## Screening crystals that contain tantalum for a specified volume per atom

Which of 9 crystals that contain tantalum has a volume per atom of 15.3 Å³, within 0.2 Å³? We calculate the volume per atom with PET-OMat-S in UPET, one candidate at a time. Before any calculation, we have the mean atomic mass of every candidate, as follows.

| candidate | structure | mean atomic mass (u) |
|---|---|---|
| TaCo6W | P4/mmm | 89.80 |
| Ta2NbGe6 | C222 | 98.95 |
| TaNbN2 | Pmc2_1 | 75.47 |
| TaMoN2 | P-3m1 | 76.23 |
| HfTaNb2C4 | R3m | 74.16 |
| TaNb3C4 | Pm-3m | 63.46 |
| Ta4NbCr3C4 | Pm | 85.06 |
| Ta2AlCo | Pmmm | 111.95 |
| TaRe2 | CdI2 type | 184.46 |

For crystals that contain tantalum, previous results indicate that mean atomic mass and volume per atom mostly rise together, so that a higher mean atomic mass points to a larger volume per atom. This serves as a guide in the search.

We take TaMoN2 first and obtain a volume per atom of 10.5 Å³. This result is too low, so we turn to a crystal with a higher mean atomic mass: TaRe2, whose mean atomic mass is 184.46 u. It gives 16.0 Å³. Too high a value calls for a lower mean atomic mass. With 111.95 u, Ta2AlCo fits, and its calculation yields 15.4 Å³. The crystal therefore satisfies the condition, and the search stops here.